A search of crystals that contain tungsten for a prescribed density of states near the Fermi level

This section searches 11 crystals that contain tungsten for a density of states near the Fermi level of 1.394 states/eV per atom within 0.020 states/eV per atom, calculating one candidate at a time with r2SCAN in GPAW 26.7.0. Structural relaxation preceded the calculations and was carried out with PBEsol.

The table below gives the known mean atomic mass of every candidate.

| candidate | structure | mean atomic mass (u) |
|---|---|---|
| W2Si3Ge | Amm2 | 87.43 |
| WS2 | rutile | 82.65 |
| FeNiW4B4 | C2/m | 89.31 |
| NbW3 | Cu3Au type | 161.11 |
| Nb2VW3 | Cmmm | 131.38 |
| TaNbW2 | P4mm | 160.38 |
| HfWN2 | P-6m2 | 97.59 |
| W4GeC3 | P-43m | 105.50 |
| WMoO5 | I4mm | 51.40 |
| TaWSi2Ge2 | P4/mmm | 94.37 |
| WMoC | R3m | 97.27 |

Among crystals that contain tungsten, a higher mean atomic mass has mostly gone with a higher density of states near the Fermi level in earlier results, and the choice is made accordingly. For TaNbW2, the first candidate, the calculation gives 0.587 states/eV per atom. This is too low, so a crystal with a higher mean atomic mass is taken next: NbW3, with a mean atomic mass of 161.11 u. It gives 1.381 states/eV per atom. With this result the search among the crystals is complete, after two runs.